This search targets a volume per atom of 29.46 Å³, within 0.01 Å³, for Cd2Sb2Te5 (P-3m1). The variable is the strain along [11-20] under uniaxial stress, and PBE+D3(BJ) calculations in GPAW supply each value. Only the settings 0, +0.75, +1.5 and +2.25 % enter the calculations, so the answer must come from among them.

At 0 %, the first calculation yields 29.34 Å³. The search now has a value that is too low. Because stretching a crystal usually gives it more volume, it turns to +0.75 %, and this run produces 29.39 Å³. A straight line through the last two runs reaches the target at about +1.80 %. The nearest available setting is +1.5 %, and it gives 29.46 Å³. With this result inside the tolerance, the search concludes.